Finding a crystal with a chosen minimum direct gap among crystals that contain mercury

This section records a search among 12 crystals that contain mercury for one with a minimum direct gap of 2.388 eV, with a tolerance of 0.070 eV. Candidates are calculated one after another with PBE using CP2K.

The search is guided by the mean atomic mass, known for all candidates and given below.

```
candidate            mean atomic mass (u)
GaInHgTe4 (I-4)                       128
Zn6Hg2SeS7 (P3m1)                      69
Sr2HgP2 (Ibam)                         88
ZnCd3HgTe4Se (C222)                   119
K2TiHgTe4 (I-42m)                     105
Zn3HgTe4 (P3m1)                       113
HgTe (P3_221)                         164
Mg2CdHgTe4 (Cm)                       109
Cd3HgSe2S2 (Pmm2)                      95
HgPb3Se4 (R-3m)                       142
RbKHgO2 (I4mm)                         71
HgWTeO6 (P-42_1m)                      68
```

Previous work on crystals that contain mercury shows that a higher mean atomic mass usually goes with a smaller minimum direct gap. Within crystals that contain mercury, this serves as a guide when choosing which candidate to calculate.

The first calculation, for Sr2HgP2, yields 0.504 eV.

The result is below the target, which points to a crystal with a lower mean atomic mass. Zn6Hg2SeS7, whose mean atomic mass is 69 u, gives 0.731 eV.

That falls short, so the next candidate is HgWTeO6, with a lower mean atomic mass of 68 u. The calculation gives 2.425 eV.

The crystal sought has therefore been found, after three runs.